I looked among 13 crystals that contain aluminium for a minimum direct gap of 3.135 eV, within 0.200 eV. The minimum direct gap was calculated for one candidate after another, with vdW-DF in SIESTA. The structures used here were relaxed beforehand with PBE.

The known mean atomic mass of the candidates is as follows.

| candidate | structure | mean atomic mass (u) |
|---|---|---|
| AlGaO3 | C2/m | 28.94 |
| AlInO3 | R-3c | 37.96 |
| Y3Sc2AlN6 | P2/m | 38.97 |
| Sc2AlIn3N6 | P2/m | 45.45 |
| Al2AsP | Cm | 39.96 |
| Mg3Al2N4 | C2/c | 20.32 |
| Al3InO6 | Cm | 29.18 |
| Al2O3 | R-3c | 20.39 |
| LuAlO3 | I4/mcm | 49.99 |
| LaTa2AlS8 | Cm | 65.36 |
| AlGa4As5 | Cm | 68.05 |
| YAl3O6 | C2/m | 26.58 |
| AlInCdO4 | Imma | 45.46 |

I relied on a trend seen in earlier results for crystals that contain aluminium: where the mean atomic mass is higher, the minimum direct gap mostly falls. For the first candidate, YAl3O6, the minimum direct gap is 4.747 eV. That is too high, so I turned next to a crystal with a higher mean atomic mass: Al2AsP, whose mean atomic mass is 39.96 u. It gives 2.018 eV. A straight line through the last two results puts the target at a mean atomic mass of about 34.48 u. Of the remaining candidates, AlInO3 comes closest (37.96 u), and it gives 2.150 eV. Since the result is too low, the next candidate has a lower mean atomic mass. I chose Al3InO6 (29.18 u), which gives 2.754 eV. That is too low, so I turned next to a crystal with a lower mean atomic mass: AlGaO3, whose mean atomic mass is 28.94 u. It gives 3.195 eV. This crystal meets the target of 3.135 eV, and I ended the search here.